# Target mean nearest-neighbour distance for AlN (single layer): search over biaxial strain in its plane

For AlN (single layer), the biaxial strain in its plane is varied until the mean nearest-neighbour distance comes to 1.831 Å within 0.003 Å. Runs use VASP with rev-vdW-DF2. Calculations can be run at -1.6, -0.8, 0, +0.8 and +1.6 % and at no other settings.

At 0 %, the first calculation gives 1.803 Å. With the value too low, the search moves toward +1.6 % because stretching a crystal usually moves its atoms apart. That run gives 1.832 Å. This meets the target 1.831 Å within the tolerance. The search ends here, after two runs.